We seek, among 11 crystals of space group R3m, a crystal whose maximum zone-centre phonon frequency without LO shift equals 480 cm⁻¹ to within 20 cm⁻¹, calculating the maximum zone-centre phonon frequency without LO shift of each candidate in turn with SevenNet using SevenNet-0+D3(BJ). The mean nearest-neighbour distance of each candidate is known from earlier calculations and is listed in the following table.

```
candidate,mean nearest-neighbour distance (Å)
AlInO3,1.948
Al2AsP,2.379
Al2SeS,2.372
GaInTe2,2.698
In2BiSbTe6,3.001
GaInS2,2.440
MoTeS,2.510
AlHgAsSe,2.462
InSbTe2S,2.858
Si6SnC7,1.900
Al5As4P,2.421
```

For crystals of space group R3m, earlier results show that the mean nearest-neighbour distance and the maximum zone-centre phonon frequency without LO shift mostly move in opposite directions, with a larger mean nearest-neighbour distance usually coinciding with a lower maximum zone-centre phonon frequency without LO shift, and the search made use of this.

Si6SnC7 is taken as the first candidate and yields 864 cm⁻¹.

Because the last value is too high, MoTeS is chosen next for its larger mean nearest-neighbour distance of 2.510 Å, yielding 359 cm⁻¹.

A straight line through the last two results puts the target at a mean nearest-neighbour distance of about 2.364 Å. Of the remaining candidates, Al2SeS comes nearest with 2.372 Å, and it gives 486 cm⁻¹.

This value matches the target of 480 cm⁻¹ within the tolerance, so this crystal is the one sought.